The aim was to find, among 9 crystals that contain zirconium, a crystal whose maximum zone-centre phonon frequency without LO shift equals 644.74 cm⁻¹ to within 20.00 cm⁻¹. Each candidate was calculated in turn using r2SCAN+D3(BJ)-ATM in the unnamed plane-wave code. The table below gives the mean nearest-neighbour distance of every candidate as known from previous calculations.

| candidate | structure | mean nearest-neighbour distance (Å) |
|---|---|---|
| ZrHfO4 | I-4m2 | 2.063 |
| ZrTiO4 | I-4m2 | 1.980 |
| ZrTi3O8 | Cmmm | 1.964 |
| ZrSn3S8 | R-3m | 2.572 |
| Zr3Ge3N8 | Imm2 | 1.961 |
| Zr2SiGeO8 | I-4m2 | 1.756 |
| BaZrO3 | cubic perovskite | 2.272 |
| NaLaZr2O6 | Amm2 | 2.133 |
| ZrHf2S6 | C2/m | 2.544 |

For crystals that contain zirconium, previous calculations indicate that those with a larger mean nearest-neighbour distance mostly have a lower maximum zone-centre phonon frequency without LO shift, and the next candidate was chosen on this basis. For the first candidate, BaZrO3, the calculation gave 503.08 cm⁻¹. The result lies below the target. The next candidate, ZrHfO4, has a smaller mean nearest-neighbour distance (2.063 Å) and gave 641.42 cm⁻¹. As the value lies within the tolerance, this is the crystal sought, found after two runs.